**Finding a crystal with a given density of states near the Fermi level among crystals of space group R32**

Our goal is a crystal with a density of states near the Fermi level of 0.499 states/eV per atom, allowing 0.010 states/eV per atom either way. There are 11 crystals of space group R32 to choose from, and each calculation, done with SCAN in VASP, covers one of them. A relaxation with PBEsol provided the crystal structures for these calculations.

To guide the choice, we use the mean atomic mass, which is known for all candidates:

```
candidate  mean atomic mass (u)
Pb5As                     185.2
Pb5Sb                     193.0
Pb5Bi                     207.5
TaNb2C3                    67.1
LaFe2BiO6                  55.6
LaFe2SbO6                  46.8
LaAl2PbO6                  49.6
TiAl2BiO6                  40.7
LaTi2PbO6                  53.8
LaFe2PbO6                  55.4
Pb5P                      177.8
```

Among crystals of space group R32, a higher mean atomic mass has mostly gone with a higher density of states near the Fermi level in earlier results, which tells us where to look. We start with TiAl2BiO6, which gives 0.293 states/eV per atom. This is too low, so a crystal with a higher mean atomic mass is chosen next: Pb5P, with a mean atomic mass of 177.8 u. It gives 0.503 states/eV per atom. That matches the target of 0.499 states/eV per atom, so the search ends with this crystal.